Which of these 11 crystals that contain aluminium has a Debye temperature of 949 K, give or take 20 K? One candidate at a time, RPBE calculations in VASP 6.6.1 answer that.

The table lists the known mean atomic mass for each candidate.

\begin{tabular}{lr}
\hline
candidate & mean atomic mass (u) \\
\hline
Al3As2P (I-4m2) & 43.63 \\
AlN (rock salt) & 20.49 \\
Sc3AlN4 (Pm-3m) & 27.23 \\
Al4AsP3 (P-43m) & 34.47 \\
ScAlN2 (P4/mmm) & 24.99 \\
AlRu (CsCl type) & 64.03 \\
AlP (zinc blende) & 28.98 \\
ScAl3N4 (Pm-3m) & 22.74 \\
Ba2TaAlO6 (Fm-3m) & 57.86 \\
Ga3AlAs4 (P-43m) & 66.98 \\
Al2RhIr (P4/mmm) & 87.27 \\
\hline
\end{tabular}

To pick the next candidate, it helps that earlier results for crystals that contain aluminium show the Debye temperature mostly falling as the mean atomic mass rises: a higher mean atomic mass tends to mean a lower Debye temperature.

First up is AlN, which gives 1154 K. With the last result too high, Al4AsP3 follows (mean atomic mass 34.47 u, which is higher), and it gives 491 K. Based on a straight line through the previous two results, a mean atomic mass of about 24.81 u should do it. That makes ScAlN2 (24.99 u) the best choice left, and it gives 947 K. With that, the search is over, since this crystal meets the target within tolerance.